At which pressure does the mean nearest-neighbour distance of HfNbO4 (P-4m2) reach 2.0788 Å, within 0.0008 Å? I answer this question with PET-OMat-S calculations in UPET 0.3.1. For this question, I am limited to 0, 1.5, 3 and 6 GPa.

I start with a run at 6 GPa and obtain 2.0917 Å. Since I began at an extreme setting and the value was too high, every remaining candidate lies on one side of it. I therefore move to 3 GPa and obtain 2.0814 Å. I am moving the right way but have not arrived yet. The next run, at 1.5 GPa, gives 2.0784 Å. At 1.5 GPa the value is 2.0784 Å, which meets the target of 2.0788 Å. This took three runs. An interpolation between the runs suggests that exactly 2.0788 Å corresponds to about 1.70 GPa.